## Screening crystals of three elements by band gap

Here is the search for a band gap of 0.632 eV, within 0.100 eV, among 13 crystals of three elements. The band gap was calculated for one candidate at a time, with r2SCANh in the unnamed plane-wave code. These calculations start from structures relaxed earlier with PBEsol.

The table below lists each candidate together with its mean atomic mass, known beforehand.

```
candidate              mean atomic mass (u)
SnSiO4 (Cmmm)                            35
Zn3SnO4 (Cm)                             47
ScGaO3 (R3)                              33
MgCd3O4 (P3m1)                           53
CrCdF6 (R-3)                             35
ScNiSb (half-Heusler)                    75
ScPdSb (half-Heusler)                    91
SrCd2P2 (P-3m1)                          75
MgZnO2 (R-3m)                            30
MgHg3O4 (P3m1)                           86
Al3As2P (P3m1)                           44
ZnCr2O4 (spinel)                         33
Sc4InN5 (C2/m)                           36
```

Within crystals of three elements, earlier results point to a smaller band gap for those with a higher mean atomic mass in most cases, so I used that as a guide.

1. For MgHg3O4, the first candidate, the band gap came out as 0.000 eV.
2. The value falls short, which calls for a lower mean atomic mass. ScNiSb, with 75 u, gave 0.651 eV.

So this is the crystal in question, and the search ended after two runs.